The question here is which of 14 crystals that contain niobium has a density of 5.4 g/cm³, within 0.2 g/cm³. The density was calculated with PET-OMat-S in UPET, for one candidate at a time. The following table gives the known mean atomic mass of each candidate.

| candidate | structure | mean atomic mass (u) |
|---|---|---|
| LiNbTeO6 | R3 | 36 |
| Ta2NbPO10 | Pm | 46 |
| Ca2NbFeO6 | Pmm2 | 32 |
| Ti2NbSiC2 | P-6m2 | 40 |
| NbV2W | Heusler | 95 |
| TaNbB2 | Amm2 | 74 |
| HfNbN2 | P-3m1 | 75 |
| TiNb3N4 | Pmm2 | 48 |
| TaNb4P5 | C2/m | 71 |
| Ti3Nb3SnSb | R3 | 83 |
| ZrNb2Ga9 | C2/m | 75 |
| ZrNb2Cr2N5 | Imm2 | 45 |
| KLiNb2Se4 | P-3m1 | 68 |
| NbP | I4_1md | 62 |

Earlier results for crystals that contain niobium show that those with a higher mean atomic mass mostly have a higher density. We use this to guide the choice of candidates. We started with ZrNb2Cr2N5, which gives 7.2 g/cm³. This is too high, so the next candidate should have a lower mean atomic mass. We chose Ca2NbFeO6, with a mean atomic mass of 32 u, which gives 4.2 g/cm³. A straight line through the last two results puts the target at a mean atomic mass of about 37 u. Of the candidates left, LiNbTeO6 comes nearest (36 u), and it gives 5.0 g/cm³. A linear estimate from the last two results places the target near a mean atomic mass of 38 u. The closest remaining candidate is Ti2NbSiC2, at 40 u, which gives 5.3 g/cm³. This crystal is the one we were looking for, and the search ends here.